Finding the biaxial strain in the (0001) plane that gives ScGa2InO6 (R3) the wanted minimum direct gap

The goal is a minimum direct gap of 2.665 eV for ScGa2InO6 (R3), within 0.020 eV. We change the biaxial strain in the (0001) plane and calculate the minimum direct gap with PBEsol, using Quantum ESPRESSO. You can run the calculation at 0, +0.8, +1.6 and +2.4 %, but at no other setting.

We start at 0 %. The result is 2.987 eV. The first run used the setting at one end of the range, and its value is too high. Only settings on one side are left. The next run uses +1.6 %. It gives 2.676 eV. This is within the tolerance, so the search ends.